The question is simple to state: what strain along [100] under uniaxial stress gives ZrTa3C4 (C2/m) a density of 12.26 g/cm³, to within 0.01 g/cm³? Calculations with r2SCAN in VASP provide the answer. I can only run the calculation at the following settings: -1.6, -0.8, 0, +0.8 and +1.6 %.

At −0.8 % the calculation gives 12.30 g/cm³.

My result is too high at this point. Since stretching a crystal usually lowers its density, the next setting should be 0 %. It gives 12.25 g/cm³.

With this I have reached 12.26 g/cm³ within the tolerance, after two runs in all.